### Mean nearest-neighbour distance of Mo (bcc) as a function of pressure

For Mo (bcc), the pressure is varied until the mean nearest-neighbour distance reaches 2.7024 Å, within 0.0009 Å. Each value comes from PBEsol in GPAW. Runs are restricted to 0, 1.5, 3 and 4.5 GPa, and no other settings can be requested.

Starting at 4.5 GPa, the result is 2.6948 Å. Pressure usually brings the atoms closer together. With the value so far too low, the search continues at 1.5 GPa, which yields 2.7041 Å. The target is bracketed by 1.5 GPa and 4.5 GPa. Running at 3 GPa yields 2.6994 Å. The closest result is 2.7041 Å for 1.5 GPa, which is still outside the tolerance. Its neighbour setting gives a result on the other side of 2.7024 Å, so the target lies between 1.5 GPa and 3 GPa. A straight line through both results crosses the target at about 2.0 GPa.